Finding a crystal with a target Young's modulus among crystals of space group P2/m

Among 11 crystals of space group P2/m, I looked for one with a Young's modulus of 269.2 GPa (within 10.0 GPa), calculating candidates one by one with PET-OMat-S in UPET. From earlier calculations, the mean nearest-neighbour distance is already available for all candidates:

| candidate | mean nearest-neighbour distance (Å) |
|---|---|
| CrMoSb4 | 2.72 |
| ZrHf2TiN4 | 2.23 |
| CsRbCdSnI6 | 3.23 |
| ZrNb2MoN4 | 2.23 |
| YSc2InN4 | 2.30 |
| NiIr2RuSi8 | 2.40 |
| TiNi2RuSi8 | 2.37 |
| AgAu3Sn4 | 2.84 |
| Co5Pt | 2.49 |
| Mn6Ni5Pt | 2.52 |
| TaNb2C3 | 2.24 |

For crystals of space group P2/m, previous results indicate that the mean nearest-neighbour distance and the Young's modulus tend to move in opposite directions: where the mean nearest-neighbour distance is larger, the Young's modulus is mostly lower. This informs the order of candidates. The calculation for CsRbCdSnI6, the first candidate, gives 16.9 GPa. The value is too low. Moving to a smaller mean nearest-neighbour distance, the next candidate was CrMoSb4, with 2.72 Å, and it gave 85.1 GPa. Too low, so YSc2InN4 was next, as its mean nearest-neighbour distance of 2.30 Å is smaller. The result was 272.2 GPa. This is the crystal in question, and the search ends after three runs.